Crystals that contain copper: which one has the wanted density

The question is which of 14 crystals that contain copper has a density of 9.66 g/cm³, within 0.30 g/cm³. The density is calculated with PBE in VASP, one candidate at a time. The mean atomic mass is already known for each candidate. It is listed below.

```
candidate          mean atomic mass (u)
NiCu2Ru (P4/mmm)                  71.71
Ni3Cu3Si2 (R-3m)                  52.86
InCuPt2 (P4/mmm)                 142.13
Co4Cu7Si (P-43m)                  59.05
GaCoCuAs (Pmn2_1)                 66.78
CuInS2 (I-42d)                    60.62
AlCuMo2Se8 (P2)                   76.18
CaLiAlCu (F-43m)                  34.39
Cu2Pt (P-3m1)                    107.39
CaCuSnO4 (I4mm)                   40.90
CuBiCl4 (R-3m)                    69.05
NiCu2Pt (Pmm2)                    95.22
AlCu2Ag (F-43m)                   65.49
CoCu2Ru (Heusler)                 71.77
```

Earlier results for crystals that contain copper show a trend. Those with a higher mean atomic mass mostly have a higher density. This trend guides the choice of candidates. Candidate one is CaCuSnO4. Its calculated density is 5.61 g/cm³. The last result is too low. A higher mean atomic mass should help, so CoCu2Ru (71.77 u) is calculated. It gives 9.57 g/cm³. The search is complete after two runs. This crystal meets the target.